At which biaxial strain in the (001) plane does TiC (rock salt) attain a product of resistivity and mean free path of 24.74 ×10⁻¹⁶ Ω m², within 0.06 ×10⁻¹⁶ Ω m²? The question was addressed by a series of r2SCAN calculations in the unnamed plane-wave code. The runs are restricted to the settings -1.2, 0, +1.2 and +2.4 %.

The first run, at 0 %, gave 23.51 ×10⁻¹⁶ Ω m². The value falls short of the target, and with a single point the direction of change is unknown. A second calculation at +1.2 % gave 24.02 ×10⁻¹⁶ Ω m². From a straight line through the last two points, the target is expected at approximately +2.9 %, so the nearest available setting, +2.4 %, was used next, giving 24.72 ×10⁻¹⁶ Ω m². With this result inside the tolerance, the search was concluded after three runs.